**Search for the share of Br replaced by Cl that gives CsPbBr3 (cubic perovskite) a target volume per atom**

At which share of Br replaced by Cl does CsPbBr3 (cubic perovskite) have a volume per atom of 36.95 Å³? A deviation of up to 0.20 Å³ is accepted. The search uses LDA calculations run in the unnamed plane-wave code. Runs are possible only at the following settings: 0, 33.3, 66.7 and 100 %.

The first run is made at 0 %. It gives 38.63 Å³.
Step one took the extreme setting. The value came out too high. This leaves settings on a single side. 33.3 % is chosen next. The result is 36.99 Å³.
This matches the target of 36.95 Å³ closely enough. The search ends.